Biaxial strain in the (110) plane needed for a chosen mean nearest-neighbour distance in LaIrP (I4_1md)

Which biaxial strain in the (110) plane brings the mean nearest-neighbour distance of LaIrP (I4_1md) to 2.6079 Å within 0.0010 Å? Runs with PBEsol in the unnamed plane-wave code answer this. The available settings are -2.25, -1.5, -0.75 and 0 %. No other settings can be run.

Starting at −1.5 % yields 2.5875 Å.

So far the result is too low. We know that stretching a crystal usually moves its atoms apart. This points to 0 %, which gives 2.6075 Å. The run at 0 % gives 2.6075 Å, which meets the target of 2.6079 Å. In all, two runs were needed.